Search for the biaxial strain in the (0001) plane that yields a specified in-plane stress in Te (P3_121)

The question addressed here is which biaxial strain in the (0001) plane yields an in-plane stress of -0.13 GPa for Te (P3_121), within 0.02 GPa. It is answered by PBE calculations in VASP 6.6.1. Only the settings -1, -0.5, +0.5 and +1 % could be sampled in the runs.

The first calculation, at +0.5 %, gives 0.11 GPa. It is known that more stretching needs more tensile stress. With the value so far too high, -1 % was therefore calculated next, giving -0.26 GPa. A straight line through the last two results reaches the target at about -0.47 %. The nearest available setting, -0.5 %, gives -0.13 GPa. Since the deviation from -0.13 GPa is within the tolerance, this setting was accepted and the search was terminated after three runs.